### The biaxial strain in the (0001) plane at which TiNiO3 (R3c) reaches a chosen density

The task is to find the biaxial strain in the (0001) plane at which the density of TiNiO3 (R3c) reaches 5.128 g/cm³, within 0.010 g/cm³. We answer it with PBE calculations in VASP 6.6.1. Calculations are available only at -2, -1, 0, +1 and +2 %, so the answer has to be chosen from among these settings.

At 0 %, the first run gives a value of 5.025 g/cm³.

We know that stretching a crystal usually lowers its density. With the value so far too low, this tells us to continue with −2 %, and that run yields 5.132 g/cm³.

That is close enough to the target, and the search is complete after two runs.